Goal: among 11 crystals of space group Amm2, one with an effective electron mass of 0.38 mₑ, within 0.03 mₑ. Candidates run one by one with r2SCAN in VASP 6.6.1.

Minimum direct gap for each candidate, from earlier calculations:

```
candidate,minimum direct gap (eV)
Ti2SnPbO6,1.9
Cd4TeSeS2,0.8
KHf2BiO6,4.4
Sr2NbBiO6,3.8
Zn3CdSeS3,1.6
ScTaSn2O6,2.9
Zn2Cd2TeSeS2,1.1
ZrHfGe2O6,3.4
Al3InP4,1.8
MgSiSnO5,3.2
MgZnSn4O10,2.2
```

Among crystals of space group Amm2, a larger minimum direct gap has mostly gone with a larger effective electron mass in earlier results. The choice follows this.

Beginning with MgZnSn4O10, the result is 0.27 mₑ. That is too low, so the next candidate has a larger minimum direct gap: ScTaSn2O6, with 2.9 eV. It gives 0.39 mₑ. That meets the target. The search ends with this crystal after two runs.